A search among crystals that contain carbon for a given Young's modulus

This page tracks a search through 12 crystals that contain carbon for a Young's modulus of 325 GPa within 8 GPa, with each candidate calculated separately in MACE at the MACE-MPA-0 level. The table below collects the volume per atom for every candidate, taken from earlier calculations.

<table>
<tr><th>candidate</th><th>structure</th><th>volume per atom (Å³)</th></tr>
<tr><td>NbVPC</td><td>R3m</td><td>12.614</td></tr>
<tr><td>Mn2ZnFeC</td><td>P4/mmm</td><td>11.494</td></tr>
<tr><td>Ta2V2CN3</td><td>P3m1</td><td>9.728</td></tr>
<tr><td>TaSi2C3</td><td>P3m1</td><td>11.850</td></tr>
<tr><td>VWCN</td><td>Pmm2</td><td>9.610</td></tr>
<tr><td>Nb6AlSiC4</td><td>P-6m2</td><td>13.364</td></tr>
<tr><td>Fe4Si3C</td><td>R3</td><td>9.894</td></tr>
<tr><td>Si5SnC6</td><td>P3m1</td><td>11.420</td></tr>
<tr><td>Si4SnC5</td><td>I-4m2</td><td>11.558</td></tr>
<tr><td>Ge5Pb2C</td><td>P3m1</td><td>24.247</td></tr>
<tr><td>TaWSiC</td><td>R3m</td><td>13.365</td></tr>
<tr><td>Lu2CoPtC2</td><td>Pmmm</td><td>15.230</td></tr>
</table>

Among crystals that contain carbon, a larger volume per atom has mostly gone together with a lower Young's modulus in earlier results. We use this to choose the next candidate.

1. For Ta2V2CN3, the first candidate, the calculation yields 353 GPa.
2. That is too high, so a crystal with a larger volume per atom is next: Si5SnC6, whose volume per atom is 11.420 Å³. It gives 322 GPa.

This crystal therefore fulfils the search, which ends after two runs.